Finding a crystal with a chosen mean nearest-neighbour distance among crystals that contain bismuth

Among 10 crystals that contain bismuth, we search for one with a mean nearest-neighbour distance of 2.90 Å within 0.03 Å, calculating each candidate separately with r2SCAN in VASP 6.6.1. For every candidate, the mean atomic mass is known beforehand, as shown below.

```
candidate      structure  mean atomic mass (u)
SnPbBiSbCl2O4       Amm2                  79.2
Bi2Se3              R-3m                 131.0
RbBiF4              R-3m                  61.7
NaBiF4              R-3m                  51.3
KBiF4               R-3m                  54.0
Sr2NbBiO6           I4/m                  57.3
In2BiN            P4/nmm                 113.2
GaBi           rock salt                 139.4
Li2VBiO6            P4/m                  37.0
Zr2BiAs3S12           Pm                  55.6
```

Earlier results for crystals that contain bismuth show that those with a higher mean atomic mass mostly have a larger mean nearest-neighbour distance. This was used to guide the choice of the next candidate.

For the first candidate, GaBi, the result is 2.97 Å.

Too high, so a crystal with a lower mean atomic mass is tried: Bi2Se3, at 131.0 u, which gives 2.90 Å.

The search stopped here, since this crystal gives the required value within the tolerance.